# Screening crystals of space group P4/mmm by shear modulus

This section looks for a shear modulus of 157.34 GPa among 17 crystals of space group P4/mmm, with a tolerance of 4.00 GPa. Calculations use HSE06 in the unnamed code and are done one by one. Earlier calculations give the volume per atom for each candidate. These values are listed below.

| candidate | volume per atom (Å³) |
|---|---|
| TiAl5Ir | 16.1 |
| Y3Zn2Au | 23.1 |
| Y3Zn2Cu | 22.5 |
| TiAl5Co | 15.0 |
| NbCo2Rh | 12.5 |
| NbAu3 | 17.4 |
| InSb2BrO4 | 15.7 |
| TaNb2Mo3 | 16.5 |
| Ba6SiGeO2 | 30.9 |
| VMo7 | 15.1 |
| NiSiGe | 14.1 |
| Ca6SiGeO2 | 20.9 |
| AlCu2W | 13.2 |
| NbAl5Rh4 | 13.8 |
| NbNi2Rh | 12.8 |
| Y3Zn2Pd | 22.6 |
| TiAl5Rh | 15.9 |

Among crystals of space group P4/mmm, earlier results link a larger volume per atom to a lower shear modulus in most cases. We use this to choose.

A first calculation on Ca6SiGeO2 gives 55.18 GPa.

Too low. Next is NbCo2Rh, whose volume per atom is smaller at 12.5 Å³. The result is 159.94 GPa.

This meets the target of 157.34 GPa. The search ends here.